This entry searches for the biaxial strain in the (0001) plane at which the density of GaCuO2 (R-3m) is 6.39 g/cm³, allowing 0.01 g/cm³. PET-OMAD-S calculations in UPET 0.3.1 supply the values. The setup allows runs at -1, 0, +1 and +2 %, with no settings in between or beyond these.

First run: at +2 %, the value is 6.10 g/cm³. So far the result is too low. It is known that stretching a crystal usually lowers its density. That points to 0 % as the next setting, and it gives 6.29 g/cm³.

A linear estimate from the last two points puts the target near -1.1 %. I run at -1 %, the closest setting, and get 6.39 g/cm³. With this result inside the tolerance, the search is complete after three runs.